This section searches 9 crystals of space group P-3m1 that contain carbon for one with a formation energy of −0.4983 eV/atom within 0.0300 eV/atom. Each candidate's formation energy is calculated in turn with PET-OMat-S, using UPET. Earlier calculations give the following values of mean nearest-neighbour distance for the candidates.

| candidate | mean nearest-neighbour distance (Å) |
|---|---|
| Hf2TiC3 | 2.26 |
| Ti2TaC3 | 2.19 |
| TiTaAlC | 2.33 |
| LiAgB2C2 | 1.92 |
| Zr2NbCN2 | 2.28 |
| Ta2WC3 | 2.22 |
| Zr2TaC3 | 2.29 |
| TiMo2CN2 | 2.14 |
| LiCuB2C2 | 1.86 |

Among crystals of space group P-3m1 that contain carbon, a larger mean nearest-neighbour distance has mostly gone with a lower formation energy in earlier results. This trend is used to choose which candidate to try.

1. Starting with Zr2TaC3 gives a formation energy of −0.8668 eV/atom.
2. This is too low, so a crystal with a smaller mean nearest-neighbour distance comes next: TiMo2CN2, whose mean nearest-neighbour distance is 2.14 Å. It gives −0.5972 eV/atom.
3. Since the result is below the target, LiAgB2C2 is chosen next for its smaller mean nearest-neighbour distance of 1.92 Å. Its result is −0.0221 eV/atom.

No crystal meeting the requirement was identified. The results gathered so far, together with the selection rule, indicate a mean nearest-neighbour distance in the range 1.92 Å to 2.14 Å. There is no untried candidate in that range. Of the crystals examined, TiMo2CN2 came nearest, at −0.5972 eV/atom.